### The band gap of BP (wurtzite) as a function of pressure

At which pressure the band gap of BP (wurtzite) reaches 1.61 eV, within 0.01 eV, is determined below by a series of HSE06@PBE calculations in GPAW. Geometries were taken from a prior relaxation with PBEsol. The available runs are restricted to the settings 0, 2, 4 and 8 GPa.

Starting at 0 GPa, the calculation returns 1.67 eV. Because the initial run was made at the extreme setting and its value was too high, the search could continue in one direction only. At 2 GPa the value is 1.61 eV. The result agrees with the target of 1.61 eV within the tolerance, so no further run is needed.